At what biaxial strain in the (10-10) plane does Al3Cu2 (P-3m1) reach an in-plane stress of 2.97 GPa, to within 0.30 GPa? To find out, we run PBEsol calculations in SIESTA 5.4.2 at several settings. The set of settings that can be run is fixed to -1.6, -0.8, +0.8 and +1.6 %.

The first run, at +0.8 %, gives 1.54 GPa.

The current result is too low. It is known that more stretching needs more tensile stress, so the search continues with +1.6 %. This gives 3.03 GPa. This is within the tolerance of the target, so the search stops here.